**Which of the crystals that contain cadmium has the wanted band gap**

Below, 14 crystals that contain cadmium are examined one at a time until one has a band gap within 0.100 eV of 2.302 eV. Each band gap is calculated with AM05 in Quantum ESPRESSO. Before these calculations, all structures had been relaxed with PBEsol. Before the search, we already know the mean atomic mass of each candidate, as listed below.

```
candidate     structure  mean atomic mass (u)
CdTiO3              R-3                  41.7
Cd5Se2S3            R3m                  81.6
CdSiH2O4             Pm                  25.8
ZnCdSe2            P3m1                  83.9
Zn2CdHgS4          P3m1                  71.5
Cd3Pd3Bi2            Pm                 134.3
CdAg3          P6_3/mmc                 109.0
CdSnO3              R-3                  55.8
Cs2CdPbCl6        Fm-3m                  79.8
CdFe2O4        I4_1/amd                  41.2
MgAl4CdO8         F-43m                  26.6
Cd3Se2S           I-4m2                  87.9
MgAl2Ga2CdO8       Imm2                  32.7
Cd3SnO            Pm-3m                  94.4
```

We rely on a trend seen in earlier results for crystals that contain cadmium. Those with a higher mean atomic mass mostly have a smaller band gap.

For the first candidate, CdSnO3, the band gap comes out as 1.042 eV.

Since the value falls short of the target, CdSiH2O4 was taken next because of its lower mean atomic mass of 25.8 u. The result is 2.228 eV.

This crystal meets the target of 2.302 eV, and the search stops after two runs.